Which of 13 crystals of space group Pnma has a volume per atom of 22.76 Å³, within 0.50 Å³? We calculate the volume per atom candidate by candidate with SevenNet-0 in SevenNet.

We start from the mean atomic mass, which is known for all candidates:

```
candidate,mean atomic mass (u)
MgCO3,17
Co2P,50
TiNiSi,45
YPt,142
Pd2Si,80
LiZnPO4,24
SrCO3,30
Ni2Si,48
CrAs,63
TiSO5,23
BiBrO,102
Pt2Si,139
La2TiO5,51
```

Among crystals of space group Pnma, a higher mean atomic mass mostly goes with a larger volume per atom, according to earlier results. We use this to pick the next candidate.

We begin with SrCO3 and find 13.50 Å³.

Since the result is too low, we go to a higher mean atomic mass: YPt, at 142 u, gives 22.43 Å³.

The target is met by YPt, with 22.43 Å³. In total we use two runs.